Searching crystals that contain tin for a given band gap

This page records a search among 15 crystals that contain tin for a band gap of 0.42 eV (tolerance 0.10 eV). Each candidate was calculated individually with LDA as implemented in GPAW 26.7.0. The geometries were taken from an earlier relaxation performed with r2SCAN. Each candidate is listed below together with its known mean atomic mass.

```
candidate	structure	mean atomic mass (u)
SnSiO4	F-43m	35
Cu4AgSn	C2	80
KSn2Cl5	I4/mcm	57
CdSnSb2	Amm2	119
SiSnPb2As4	I-4	108
Si3Ge2Sn2PbC4	P1	60
Cu2HgSnTe4	Aem2	120
MgCdSi4Sn2O12	C2	34
Co3PtSi2Sn2	Pm	83
Ti2GeSnO8	P3	35
RuSn2	I4/mcm	113
Cs2SnBr4Cl2	I4/mmm	86
GeSnO4	Pmmm	43
YNbNi2Sn2	R3m	89
Si3Sn4C9	P3m1	42
```

Among crystals that contain tin, a higher mean atomic mass has in earlier results mostly gone together with a smaller band gap, and the search makes use of this. The search begins with RuSn2, which gives 0.00 eV. To raise the result, a candidate with a lower mean atomic mass is needed. SiSnPb2As4, at 108 u, gives 0.15 eV. The next candidate is YNbNi2Sn2, selected for its lower mean atomic mass of 89 u, since the previous value was too low. Its result is 0.40 eV. This crystal meets the target within the tolerance and is the one sought.